We look for a crystal with an effective electron mass of 0.307 mₑ, give or take 0.020 mₑ, among 13 crystals that contain yttrium. The effective electron mass is computed for one candidate after another, with PBE in the unnamed plane-wave code. For each candidate, the band gap from earlier calculations is as follows.

```
candidate           band gap (eV)
Y2Sc3InN6 (Pm)                1.1
Y2ScInN4 (I4/mmm)             0.5
La2YAl3O9 (P-3m1)             3.2
YGaIn2O6 (P-6m2)              1.3
YGa5N6 (P3m1)                 1.5
Y3ScAl2N6 (C2)                0.7
YAl3O6 (R3)                   4.9
YAlO3 (R32)                   4.1
La2YSc3O9 (P4/mmm)            2.6
YAlGaN3 (P3m1)                1.1
YGaO3 (R3c)                   3.4
LuYSc2O6 (P4/mmm)             2.5
YInN2 (I4/mmm)                0.6
```

Earlier results for crystals that contain yttrium show that those with a larger band gap mostly have a larger effective electron mass, which helps choose where to look next.

The first candidate is YAlGaN3, and its effective electron mass comes out as 0.390 mₑ. Being too high, this points towards a smaller band gap. The candidate YInN2, with a band gap of 0.6 eV, gives 0.134 mₑ. Below the target. Y3ScAl2N6 has a larger band gap, 0.7 eV, and gives 0.307 mₑ. This crystal meets the requirement, which finishes the search after three runs.